**On the dependence of the volume per atom of H3SeC4 (P2_1/c) on pressure**

The question taken up next concerns H3SeC4 (P2_1/c): which pressure gives it a volume per atom of 10.11 Å³, to within 0.10 Å³? It is settled by calculations with rVV10 in the unnamed code. Calculations are available at 0, 1.5, 3 and 6 GPa and at no other settings.

The first run, at 0 GPa, gives 12.02 Å³.

With the current result too high, the next step follows from the fact that pressure lowers the volume per atom. That step is 3 GPa, and its value is 10.47 Å³.

Since the value moved towards the target without getting there, 6 GPa, further in the same direction, is tried next and gives 9.73 Å³.

The neighbouring settings 3 GPa and 6 GPa bracket the target of 10.11 Å³, yet neither result lies within the tolerance. The closer of the two is 3 GPa, with 10.47 Å³. A straight line between the two results reaches the target at about 4.5 GPa.

The complete sequence of runs, as carried out, is summarised in the following table.

```
pressure (GPa)  volume per atom (Å³)
0                              12.02
3                              10.47
6                               9.73
```